Question for this entry: which of the 13 crystals of space group Immm that contain nitrogen reaches a band gap of 1.008 eV (within 0.100 eV)? Each candidate gets its own LDA calculation in SIESTA 5.4.2. The volume per atom for every candidate is known from previous runs. Here they are:

```
candidate,volume per atom (Å³)
YSc4N5,11.6
Sc2AlN3,10.1
In3Sb2N,22.4
Al2InN3,9.7
Sc2GaN3,10.4
TaNb2CN2,10.6
ZrNb2CN2,11.0
Sc4InN5,11.2
Al2BN3,7.2
Sc2InN3,11.4
YAl2N3,10.4
YSc2N3,12.0
ScAl2N3,9.2
```

Earlier results for crystals of space group Immm that contain nitrogen show that those with a larger volume per atom mostly have a smaller band gap. I use this to choose the next candidate. The first candidate is YSc4N5, and its band gap comes out as 0.000 eV. That is too low, so next is a crystal with a smaller volume per atom: Al2BN3, at 7.2 Å³. It gives 2.496 eV. The linear estimate from the last two results is a volume per atom of about 9.8 Å³. The closest remaining candidate is Al2InN3, at 9.7 Å³, which gives 2.443 eV. Too high. I moved to Sc2InN3, whose volume per atom is larger (11.4 Å³), and got 1.018 eV. Close enough to 1.008 eV. This is the one.